Target: a band gap of 1.28 eV, within 0.10 eV, among 11 crystals that contain aluminium. Calculations run one candidate at a time, with PBEsol+D3 in SIESTA 5.4.2. The crystal structures had been relaxed with PBEsol before these calculations. Known mean atomic mass of each candidate:

```json
[
  {"candidate": "AlGaTe3", "structure": "Cm", "mean atomic mass (u)": 95.90},
  {"candidate": "Al3Ga2SbAs4", "structure": "R3m", "mean atomic mass (u)": 64.18},
  {"candidate": "Al5As3P2", "structure": "R3m", "mean atomic mass (u)": 42.16},
  {"candidate": "Mg2Al3GaO8", "structure": "Cm", "mean atomic mass (u)": 23.38},
  {"candidate": "Al2InN3", "structure": "P3m1", "mean atomic mass (u)": 35.13},
  {"candidate": "AlGa3SbAs3", "structure": "Cm", "mean atomic mass (u)": 72.83},
  {"candidate": "GaAlAs2", "structure": "P-4m2", "mean atomic mass (u)": 61.64},
  {"candidate": "AlGaIn2As3P", "structure": "Cm", "mean atomic mass (u)": 72.76},
  {"candidate": "AlInO3", "structure": "R3c", "mean atomic mass (u)": 37.96},
  {"candidate": "AlIn3P4", "structure": "P3m1", "mean atomic mass (u)": 61.92},
  {"candidate": "AlB2N3", "structure": "I-4m2", "mean atomic mass (u)": 15.10}
]
```

Guide for the choice: in earlier results for crystals that contain aluminium, mean atomic mass and band gap mostly move in opposite directions, a higher mean atomic mass with a smaller band gap.

Starting with AlGa3SbAs3: 0.45 eV. Since the value is too low, GaAlAs2 is tried next for its lower mean atomic mass of 61.64 u. It gives 1.15 eV. To raise the result, the next crystal has a lower mean atomic mass: Al5As3P2, at 42.16 u. Its calculation gives 1.22 eV. Found after three runs: this crystal is within the tolerance of the target value.